## Searching crystals that contain beryllium for a given density

The task is to find, among 12 crystals that contain beryllium, one whose density is 3.74 g/cm³ to within 0.20 g/cm³. Each candidate is calculated separately with PBE+D3(BJ) in GPAW 26.7.0.

The mean atomic mass of every candidate is already known and is listed below.

| candidate | mean atomic mass (u) |
|---|---|
| BeGeN2 (P-6m2) | 27 |
| BeCd2SeS2 (P3m1) | 63 |
| Be4TeSe7 (F-43m) | 60 |
| TiBeN2 (P-6m2) | 21 |
| BeSiTeC (R3m) | 44 |
| BePbN2 (P-6m2) | 61 |
| BeHg2SeS2 (I-4m2) | 92 |
| Be2PI (R3m) | 44 |
| Li2Be2TeC (P4mm) | 29 |
| Li2Be2CS (P4mm) | 13 |
| ZnBeSe2 (P3m1) | 58 |
| BeF2 (Ibam) | 16 |

The choice is guided by earlier results for crystals that contain beryllium, in which a higher mean atomic mass mostly comes with a higher density.

The search starts with Li2Be2CS, which gives 2.13 g/cm³.

The result is below the target. We therefore turn to a crystal with a higher mean atomic mass, namely BeSiTeC (44 u), and obtain 4.59 g/cm³.

A linear estimate based on the last two results points to a mean atomic mass of about 33 u. We take Li2Be2TeC, whose mean atomic mass of 29 u is closest among those left, and get 3.87 g/cm³.

No further crystals need to be checked, since this one is within the tolerance of the target.